At which biaxial strain in the (001) plane does the density of HfTiSiGe (P2_1/m) reach 8.187 g/cm³, within 0.010 g/cm³? We answer this with r2SCAN calculations in VASP 6.6.1. Settings available for runs: 0, +0.8, +1.6 and +2.4 %. Intermediate values are not covered.

The first run, at 0 %, gives 8.257 g/cm³. Stretching a crystal usually lowers its density. With the value so far too high, the search continues at +1.6 %, which yields 8.113 g/cm³. From a linear estimate the target lies at about +0.78 %. Running at the nearest setting, +0.8 %, yields 8.184 g/cm³. The result lies within the tolerance, and the search ends after three runs.